Which of the crystals that contain sodium has the wanted formation energy: work so far

Using PBEsol in Quantum ESPRESSO, we calculate the formation energy of 13 crystals that contain sodium one at a time until we find one at −2.06 eV/atom, within 0.08 eV/atom. The table below lists the volume per atom of each candidate, taken from earlier calculations.

<table>
<tr><th>candidate</th><th>structure</th><th>volume per atom (Å³)</th></tr>
<tr><td>NaSn2</td><td>Fmmm</td><td>26.992</td></tr>
<tr><td>NaYPd10</td><td>P6/mmm</td><td>17.320</td></tr>
<tr><td>Na8TiSiO8</td><td>P1</td><td>13.486</td></tr>
<tr><td>NaPTeSe</td><td>R3m</td><td>23.663</td></tr>
<tr><td>NaLi2Sb</td><td>Heusler</td><td>19.356</td></tr>
<tr><td>Na4SiGeO6</td><td>Cm</td><td>13.484</td></tr>
<tr><td>Na6SiSe</td><td>P-6m2</td><td>26.180</td></tr>
<tr><td>Na2Mg2CS</td><td>P4mm</td><td>17.955</td></tr>
<tr><td>Na2PdH4</td><td>I4/mmm</td><td>12.866</td></tr>
<tr><td>Na2TaNbO6</td><td>P4/mmm</td><td>12.216</td></tr>
<tr><td>Na3VO4</td><td>I-42m</td><td>14.920</td></tr>
<tr><td>Na2PbO2</td><td>I4/mmm</td><td>15.961</td></tr>
<tr><td>NaZn2</td><td>P6/mmm</td><td>17.793</td></tr>
</table>

Among crystals that contain sodium, a larger volume per atom has mostly gone together with a higher formation energy in earlier results. That trend helps decide which candidate to try next.

1. Our first calculation was for NaSn2. Its formation energy is −0.13 eV/atom.
2. Since the value is too high, we picked NaZn2, which has a smaller volume per atom of 17.793 Å³. The result is 0.09 eV/atom.
3. Here the rule of thumb fails. NaZn2 moves away from the target, so more than the volume per atom matters. Since the value is too high, we picked Na2TaNbO6, which has a smaller volume per atom of 12.216 Å³. The result is −2.63 eV/atom.
4. Drawing a straight line through the last two results, we expect the target at a volume per atom of roughly 13.385 Å³. Na4SiGeO6, with 13.484 Å³, is the nearest remaining candidate and gives −2.11 eV/atom.

That matches the target of −2.06 eV/atom within the tolerance, and the search ends after four runs.